Calculations with r2SCAN in VASP, one candidate at a time, should find which of 10 gallium-doped crystals has a maximum gap near the Fermi level of 2.97 eV within 0.20 eV. The table below lists the distance to the site's neighbours of every candidate, taken from earlier calculations.

| candidate | crystal structure | defect | mean distance to neighbours (Å) |
|---|---|---|---|
| Rb2SnCl6 | Fm-3m | Ga-doped, cell of 36 atoms | 2.36 |
| Ru4Si3Ge | R3 | Ga-doped, cell of 32 atoms | 2.74 |
| Al2O3 | R-3c | Ga-doped, cell of 40 atoms | 1.98 |
| AlF3 | R-3c | Ga-doped, cell of 32 atoms | 1.88 |
| Mg2SiSnO6 | R3 | Ga-doped, cell of 40 atoms | 2.01 |
| Al2SiO5 | Pnnm | Ga-doped, cell of 32 atoms | 2.00 |
| BaSi6N8O | Imm2 | Ga-doped, cell of 32 atoms | 1.86 |
| HfTiO4 | P2_12_12 | Ga-doped, cell of 24 atoms | 2.01 |
| AlAgO2 | P6_3/mmc | Ga-doped, cell of 32 atoms | 1.98 |
| GeN2 | Pa-3 | Ga-doped, cell of 24 atoms | 2.05 |

To choose among the candidates, the search uses what earlier results show for gallium-doped crystals, namely that a larger distance to the site's neighbours mostly comes with a smaller maximum gap near the Fermi level.

A first calculation for Ga-doped Ru4Si3Ge yields 0.24 eV.

A smaller distance to the site's neighbours should raise the value, so we try Ga-doped Rb2SnCl6 (2.36 Å) and find 2.97 eV.

The crystal thus fulfils the condition, and the search ends after two runs.